### The biaxial strain in the (0001) plane at which AlBN2 (P3m1) reaches a set volume per atom

Runs with PET-OMAD-S in UPET are used to find the biaxial strain in the (0001) plane at which AlBN2 (P3m1) reaches a volume per atom of 8.00 Å³. A deviation of up to 0.03 Å³ is accepted. Calculations are available only at -4.5, -3, -1.5 and 0 %.

The first run is at 0 %. It gives 8.22 Å³. A result that is too high calls for a change of setting. The change is chosen because stretching a crystal usually gives it more volume. -3 % is taken next. It yields 7.82 Å³. A linear estimate gives about -1.7 %. The run is made at -1.5 %, as close as the settings allow. The result is 8.02 Å³. This is within the tolerance. The search ends here.